Target for Sr2ZrSnO6 (I4/m): a transverse strain of 0.49 %, within 0.05 %. I vary the strain along [001] under uniaxial stress and calculate each setting with PBEsol in VASP 6.6.1. The settings available to me are -1.6, -0.8, +0.8 and +1.6 %, and no others.

First run at -0.8 %: 0.23 %.

The value so far is too low. Since a crystal that is stretched in one direction usually shrinks across it, I moved to -1.6 %, which gives 0.47 %. This is close enough to 0.49 %, and the search ends.